This search runs through 12 crystals that contain cadmium to find a band gap of 0.70 eV, allowing 0.06 eV. Calculations with r2SCAN in GPAW 26.7.0 are done for one crystal at a time.

Earlier calculations provide the following mean nearest-neighbour distance for the candidates.

```
candidate,structure,mean nearest-neighbour distance (Å)
Cd3P2,P-3m1,2.68
AlCdSbS,R3m,2.46
TiCd,R-3m,2.93
CaZn6CdS8,P-42m,2.38
CdSnS2,P4/mmm,2.81
ZnCdHg2SeS3,Pmm2,2.47
Cd2SeS,P-6m2,2.78
Al2GaCd3As3Se3,Cm,2.49
ZnCd2Te3,Pm,2.72
CdPbSe2,P6_3mc,2.72
CdPbTe2,I4/mcm,3.02
LiLaCdSb2,Pmmm,3.03
```

For crystals that contain cadmium, earlier results indicate that the band gap is mostly smaller where the mean nearest-neighbour distance is larger. This serves as a guide. For the first candidate, LiLaCdSb2, the calculated band gap is 0.00 eV. Since the value is too low, the search moves to a smaller mean nearest-neighbour distance. CdSnS2, with 2.81 Å, gives 0.00 eV. The value lies below the target. Next comes Cd3P2, which has a smaller mean nearest-neighbour distance, namely 2.68 Å, and gives 0.00 eV. The result falls short of the target. The next candidate should have a smaller mean nearest-neighbour distance, and ZnCdHg2SeS3, at 2.47 Å, is chosen. It yields 0.58 eV. A straight line through the last two results puts the target at a mean nearest-neighbour distance of about 2.43 Å. Of the remaining candidates, AlCdSbS is nearest, with 2.46 Å. It gives 0.67 eV. The result matches the target of 0.70 eV within the tolerance. This crystal is the one looked for.